## Share of Sr replaced by Ca and the lattice parameter b of SrSi2 (I4_1/amd)

Calculations with PBEsol in GPAW were used to find at which share of Sr replaced by Ca the lattice parameter b of SrSi2 (I4_1/amd) came to 6.23 Å, within 0.01 Å. The settings open to the runs were limited to 0, 25, 50, 75 and 100 %.

The first calculation was done at 25 % and gave 6.18 Å.

The result lay below the target, and a second point was needed to find the direction. At 75 % the value was 6.07 Å.

From the last two runs, a linear estimate placed the target near 2 %. The closest setting that could be used was 0 %, where the value was 6.23 Å.

Since this lay within the tolerance, the search was complete.

The following table records every run described above, in order of execution.

```
share replaced (%)  b (Å)
25                   6.18
75                   6.07
0                    6.23
```